From a set of 10 crystals of space group R-3m, a crystal with an effective electron mass of 0.37 mₑ is sought, with a tolerance of 0.01 mₑ. The effective electron mass is computed for one candidate at a time using rev-vdW-DF2 in VASP 6.6.1. The minimum direct gap of each candidate is known from earlier calculations and is listed below.

| candidate | minimum direct gap (eV) |
|---|---|
| La2GeCl2 | 0.46 |
| KAsO2 | 1.75 |
| SnPbBr4 | 2.13 |
| NaSbS2 | 1.19 |
| SnBi2Te4 | 0.36 |
| PbI2 | 2.16 |
| MgHgO2 | 2.28 |
| BaGeI2F2 | 1.61 |
| La2Te2S | 1.04 |
| MgCN2 | 4.56 |

For crystals of space group R-3m, previous results indicate that the effective electron mass is mostly larger where the minimum direct gap is larger. The next candidate is chosen on this basis.

The first calculation is carried out for MgHgO2 and yields an effective electron mass of 0.45 mₑ. This is too high, so a crystal with a smaller minimum direct gap is chosen next: KAsO2, with a minimum direct gap of 1.75 eV. It gives 0.37 mₑ. The value agrees with the target of 0.37 mₑ within the tolerance, so this crystal is the one being looked for.